Calculations with PBEsol in the unnamed plane-wave code were used to find the thickness of a film with (001) faces that brings the minimum direct gap of GeO2 (P4_12_12) to 2.085 eV within 0.006 eV. The computed settings are restricted to 7.2, 10.8, 14.4 and 18 Å.

The initial calculation at 10.8 Å yields 2.143 eV. The value is too high. To determine the direction of change, a second run at 14.4 Å was made, which gives 2.107 eV. The previous change moved the value toward the target without reaching it. Continuing in the same direction, the run at 18 Å gives 2.087 eV. This is within the tolerance, and the search ends after three runs.

All runs are summarized in the table below, in the sequence in which they were carried out.

```
thickness (Å)  minimum direct gap (eV)
10.8                             2.143
14.4                             2.107
18                               2.087
```